The question taken up next concerns Ti4AlSiC2 (Pm): which pressure gives it a change in volume per atom of -9.7 %, to within 0.3 %? It is settled by calculations with PBEsol in Quantum ESPRESSO 7.5. Calculations are available at 5, 10, 15 and 20 GPa and at no other settings.

We begin at 10 GPa, where the calculation yields -5.5 %.

This is too high. Since a single run does not show in which direction to move, a second run is made at 15 GPa. It gives -7.8 %.

Drawing a straight line through the two latest points, one expects the target at roughly 19.1 GPa. At 20 GPa, the nearest setting available, the calculation gives -9.8 %.

Since this falls within the tolerance, the search is complete.